## Which of the crystals of space group C2/m has the wanted volume per atom?

I searched 14 crystals of space group C2/m for one with a volume per atom of 21.28 Å³, allowing 0.70 Å³ either way. The volume per atom of each candidate came from a separate WC calculation in SIESTA.

For each candidate, the mean atomic mass is already known, as listed below.

\begin{tabular}{lr}
\hline
candidate & mean atomic mass (u) \\
\hline
SnPb5Se6 & 136 \\
Mg2SiGeO6 & 25 \\
Ba4ZrSnO8 & 63 \\
In2AgAu3 & 155 \\
Mn3Hg2O8 & 53 \\
ScAlIn2O6 & 40 \\
BiAs6 & 94 \\
Cs4NiPdAs4 & 100 \\
GaIn2Cu3O6 & 49 \\
Sc5InN6 & 35 \\
Y2HfTiO7 & 47 \\
Cd2Ag3BiO6 & 71 \\
Ag3W5 & 155 \\
Li3AlGa2S6 & 32 \\
\hline
\end{tabular}

Among crystals of space group C2/m, a higher mean atomic mass has mostly gone with a larger volume per atom in earlier results. I used that to guide the choice.

The first candidate is GaIn2Cu3O6, and its volume per atom comes out at 12.86 Å³. The value is too low. Going to a higher mean atomic mass leads to BiAs6 at 94 u, which gives 22.10 Å³. The value is too high. Going to a lower mean atomic mass leads to Cd2Ag3BiO6 at 71 u, which gives 15.91 Å³. So the search ends here with no hit. It is worth seeing how that conclusion is reached. The results and the guiding rule together say the wanted crystal should have a mean atomic mass between 71 u and 94 u, and when I checked the candidates we had not run yet, none of them fell between those values. The closest result was BiAs6's, at 22.10 Å³.